### Picking a crystal by maximum zone-centre phonon frequency without LO shift from crystals of space group P6_3mc

I go through 12 crystals of space group P6_3mc one by one, calculating the maximum zone-centre phonon frequency without LO shift with PBE in VASP, until one is within 20 cm⁻¹ of 656 cm⁻¹.

I collect the mean nearest-neighbour distance of each candidate from earlier calculations in the table below.

<table>
<tr><th>candidate</th><th>mean nearest-neighbour distance (Å)</th></tr>
<tr><td>TaGaC2</td><td>2.033</td></tr>
<tr><td>Mg3Te2Se</td><td>2.701</td></tr>
<tr><td>SiGe3</td><td>2.448</td></tr>
<tr><td>CdHSCl</td><td>2.040</td></tr>
<tr><td>WSiC2</td><td>1.940</td></tr>
<tr><td>MgTe</td><td>2.818</td></tr>
<tr><td>NbGaC2</td><td>2.028</td></tr>
<tr><td>HfC</td><td>2.160</td></tr>
<tr><td>Zn2SeS</td><td>2.388</td></tr>
<tr><td>GeSiC2</td><td>1.915</td></tr>
<tr><td>TaC</td><td>2.083</td></tr>
<tr><td>VGaC2</td><td>1.919</td></tr>
</table>

My choice follows earlier results for crystals of space group P6_3mc, in which a larger mean nearest-neighbour distance mostly came with a lower maximum zone-centre phonon frequency without LO shift. I start with WSiC2: 760 cm⁻¹. Above target, so I go to NbGaC2, with a larger mean nearest-neighbour distance of 2.028 Å, and get 798 cm⁻¹. NbGaC2 does not follow the guide: its result is further off. So mean nearest-neighbour distance is not the only thing that matters, and I continue. Since the value is too high, I pick TaC, whose mean nearest-neighbour distance is larger at 2.083 Å. Result: 645 cm⁻¹. This crystal meets the target of 656 cm⁻¹, and the search is over.